Candidate by candidate, r2SCAN calculations in the unnamed plane-wave code test 8 films with (100) faces for an ionisation energy within 0.2 eV of 4.5 eV. Earlier calculations already give the band gap of each candidate, listed below.

\begin{tabular}{lrrr}
\hline
candidate & crystal structure & film & band gap (eV) \\
\hline
CsCSN(100) & Pnma & 4.1 Å & 4.94 \\
Ba2CoAg2Se2O2(100) & I4/mmm & 4.0 Å & 0.35 \\
SnO2(100) & rutile & 7.2 Å & 2.17 \\
Ba2HfSe4(100) & I4/mmm & 5.1 Å & 2.02 \\
HfGeO4(100) & Cmmm & 6.6 Å & 2.35 \\
Zn4CdTe4Se(100) & Imm2 & 4.3 Å & 2.71 \\
MgSb2O6(100) & P4\_2/mnm & 4.7 Å & 2.39 \\
Si2Sn(100) & Imma & 8.1 Å, H-capped & 0.92 \\
\hline
\end{tabular}

In earlier results for films with (100) faces, candidates whose band gap is larger mostly have an ionisation energy that is higher. This guides which one the search tries.

We begin with Ba2HfSe4(100), which gives 4.9 eV.

Too high. We turn to Si2Sn(100), whose band gap is smaller at 0.92 eV, and obtain 4.6 eV.

This is the crystal the search is after, found after two runs.